One at a time, candidates from 12 crystals of two elements are calculated with PBEsol in GPAW, until one shows a Drude plasma energy of 7.8 eV within 0.2 eV. Earlier calculations provide the Fermi velocity for all candidates, shown in the table.

```
candidate	structure	mean Fermi velocity (×10⁵ m/s)
Y2C	R-3m	2.271
AlCu	Pmmn	7.981
AuGe2	fluorite	8.649
CaSi	Cmcm	3.741
HfN	rock salt	10.993
Ti2C	R-3m	2.954
TiH2	I4/mmm	2.515
AgRu3	P4/mmm	3.704
AuSn2	fluorite	9.723
V2B	CdI2 type	3.041
MnAl	P4/mmm	4.625
AgPt	WC type	8.616
```

Among crystals of two elements, a higher Fermi velocity has mostly gone with a higher Drude plasma energy in earlier results, and the search uses this as a guide. The search starts with MnAl, whose Drude plasma energy comes out as 5.5 eV. The value falls short of the target. Next is AlCu, which has a higher Fermi velocity (7.981 ×10⁵ m/s), and it gives 6.8 eV. By a linear estimate from the last two results, the target lies near a Fermi velocity of 10.563 ×10⁵ m/s. The closest remaining candidate is HfN (10.993 ×10⁵ m/s), which gives 9.3 eV. To bring the value down, a crystal with a lower Fermi velocity is chosen: AuGe2, at 8.649 ×10⁵ m/s. It gives 7.7 eV. This crystal is the one that was looked for, so the search ends after four runs.